Finding the pressure that gives GaCu3N (Pm-3m) a target lattice parameter a

At which pressure does the lattice parameter a of GaCu3N (Pm-3m) come to 3.839 Å, within 0.004 Å? To answer this, PBEsol calculations are run in VASP 6.6.1 at several settings. Runs are available only at the following settings: 0, 2.5, 5, 7.5 and 10 GPa.

At 0 GPa, the first calculation gives 3.921 Å.

So far the value is too high. It is known that pressure usually shortens the lattice parameters, and this points to 2.5 GPa as the next setting. The run there returns 3.898 Å.

A straight line through the last two runs reaches the target at about 8.9 GPa. The nearest available setting is 10 GPa, which gives 3.840 Å.

This value matches 3.839 Å within the tolerance, which ends the search.